At what strain along [001] under uniaxial stress does the minimum direct gap of ZnSiO3 (Ibam) come to 3.46 eV, within 0.01 eV? Calculations with PBE in VASP 6.6.1 answer this. The available settings are limited to -1.2, 0, +1.2 and +2.4 %.

At +1.2 %, the first calculation yields 3.51 eV. Too high so far. To see which way the value moves, we make a second run at −1.2 %, which gives 3.56 eV. Wrong direction. Switching to the other side, at +2.4 %, we get 3.47 eV. The result falls within the tolerance, so the search is finished after three runs.